### Search over biaxial strain in the (001) plane for the strain normal to the plane of InAg2 (Cm)

The question was at which biaxial strain in the (001) plane the strain normal to the plane of InAg2 (Cm) reached -1.3 %, within 0.3 %. It was answered with PBE calculations in VASP. Runs were available for -2.4, -1.2, +1.2 and +2.4 %, and only for these.

The search began at +2.4 %, which gave -2.4 %.
The result up to this point was too low, and a crystal that is stretched in a plane usually gets thinner across it. The search accordingly moved to -1.2 %, where the value was 1.4 %.
A linear estimate from the last two runs put the target at about +1.4 %. The run was made at +1.2 %, the closest setting available, and gave -1.2 %.
Since this met the target within the tolerance, the search was complete after three runs.